### Choosing the share of In replaced by Al for a set volume per atom in MgIn4CdS8 (F-43m)

This search looks for the share of In replaced by Al that gives MgIn4CdS8 (F-43m) a volume per atom of 22.583 Å³ ± 0.200 Å³. The runs are made with PBE in VASP. Runs are possible only at 0, 25, 50, 75 and 100 %.

A first calculation at 0 % yields 23.478 Å³. The first run used an end setting. Its result is too high. So the remaining candidates all lie on one side. The run at 25 % comes next. It yields 22.459 Å³. This meets the target of 22.583 Å³. The search took two runs.